Calculations with PBEsol in GPAW are used to find the pressure that brings the lattice parameter b of Ta2O5 (Cmmm) to 12.8941 Å, within 0.0090 Å. Calculations are available only at the following settings: 0, 2.5, 5 and 7.5 GPa.

The search begins at 2.5 GPa, with a result of 12.9630 Å. The value so far is too high. Since pressure usually shortens the lattice parameters, the next run uses 5 GPa, which gives 12.9148 Å. The change was in the right direction but too small. Going on to 7.5 GPa gives 12.8683 Å. Between the adjacent settings 5 GPa and 7.5 GPa the result passes through 12.8941 Å, but neither setting gives a value within the tolerance. The best available choice is 5 GPa, at 12.9148 Å. The target would be reached at about 6.1 GPa on a straight line between the two results.